Searching crystals that contain sodium for a given band gap

Among 11 crystals that contain sodium we look for a crystal whose band gap is 1.4 eV to within 0.2 eV. Each candidate is calculated separately with BLYP, using VASP. Structural relaxation preceded the calculations and was done with PBEsol. The mean atomic mass of each candidate is known beforehand. The values are:

<table>
<tr><th>candidate</th><th>mean atomic mass (u)</th></tr>
<tr><td>NaAuRe2O8 (I-4)</td><td>60.03</td></tr>
<tr><td>NaAg3Sb4Se7S (R3m)</td><td>88.66</td></tr>
<tr><td>NaLi3Cl4 (Pm-3m)</td><td>23.20</td></tr>
<tr><td>NaLiAl2Se4 (C222_1)</td><td>49.97</td></tr>
<tr><td>Na3LiCl4 (Pm-3m)</td><td>27.21</td></tr>
<tr><td>NaLiCl2 (P4/mmm)</td><td>25.21</td></tr>
<tr><td>NaBiO3 (R-3)</td><td>55.99</td></tr>
<tr><td>Na5BrCl4 (R-3m)</td><td>33.67</td></tr>
<tr><td>Na3AgSb4Se7S (Cm)</td><td>78.05</td></tr>
<tr><td>Na2Ag2Sb4Se7S (Cm)</td><td>83.35</td></tr>
<tr><td>Na4Sb4Se7S (R3m)</td><td>72.74</td></tr>
</table>

For crystals that contain sodium, earlier results suggest that a higher mean atomic mass usually comes with a smaller band gap, so the choice follows that trend.

The search begins with Na5BrCl4, and the result is 4.3 eV.

The result is above the target. The next candidate should have a higher mean atomic mass, and NaAuRe2O8 (mean atomic mass 60.03 u) gives 1.3 eV.

The search ends here after two runs: this crystal meets the target.